The question for PbS (Cmcm) is at which isotropic strain its width of the top valence band reaches 2.01 eV, within 0.04 eV. We are answering it with r2SCAN+rVV10 calculations in the unnamed code. For now, the set of settings we can run is limited to -1.83, 0, +0.43, +1.31, +3.71 and +5.4 %.

Starting from 0 %, we get 2.19 eV.

Too high so far. To see which way the value moves, we ran a second point at +0.43 % and got 2.14 eV.

Following a straight line through the last two runs, the target should be near +1.55 %. At +1.31 %, the nearest setting available, we get 2.03 eV.

We are now within the tolerance of the target, so no further runs are needed. In total the search took three runs.

Below is the complete list of runs, kept in the order they were made.

```
strain (%)  top valence band width (eV)
0                                  2.19
0.43                               2.14
1.31                               2.03
```